The aim is to find the pressure at which the band gap of CsAu (CsCl type) reaches 0.916 eV, within 0.020 eV. This is determined by calculations with PBEsol in FLEUR MaX-R8.1. Structural relaxation preceded these calculations and was performed with r2SCAN. No settings other than 0, 2, 4, 6 and 8 GPa are accessible to calculation.

The first run, at 6 GPa, gives 0.579 eV. Since the value is too low and its dependence on the setting is not yet known, a further run is made at 8 GPa. It gives 0.519 eV. The last step went the wrong way, so the next run is made on the other side, at 2 GPa. It gives 0.761 eV. A straight line through the last two runs reaches the target at about −1.8 GPa. The nearest available setting, 0 GPa, gives 0.921 eV. This satisfies the tolerance. In total the search comprised four runs.